This section finds the biaxial strain in the (001) plane giving BaClF (P4/nmm) a band gap of 5.47 eV, within 0.01 eV, using PBE+D3(BJ) calculations in CP2K 2026.2. The permitted settings are 0, +0.8, +1.6 and +2.4 %. No other values can be requested.

Starting value: 5.40 eV at 0 %.
The search started at an end of the setting range. That run gave a value below the target, so the remaining candidates all lie on one side of it. +1.6 % is next and gives 5.48 eV.
The result matches 5.47 eV within the tolerance. The search ends after two runs.
Interpolating between the calculated points gives about +1.400 % for exactly 5.47 eV.